TiSiGe (Fdd2): finding the thickness of a film with (110) faces that gives the wanted density of states near the Fermi level

The question here is which thickness of a film with (110) faces gives TiSiGe (Fdd2) a density of states near the Fermi level of 0.64 states/eV per atom, within 0.01 states/eV per atom. I calculated it with r2SCAN in the unnamed code. Runs are possible at 4.2, 6.4, 8.5 and 10.6 Å and at no other settings.

The first run, at 10.6 Å, gives 0.44 states/eV per atom. Since the starting setting was already an extreme one and the result was too low, I could only move in one direction. The next run, with 6.4 Å, gives 0.58 states/eV per atom. I kept going the same way, to 4.2 Å, and got 0.64 states/eV per atom. That is close enough to 0.64 states/eV per atom, so I ended the search here.

Below is the full list of runs, in the same order as I carried them out.

| thickness (Å) | DOS within 0.2 eV of the Fermi level (states/eV per atom) |
|---|---|
| 10.6 | 0.44 |
| 6.4 | 0.58 |
| 4.2 | 0.64 |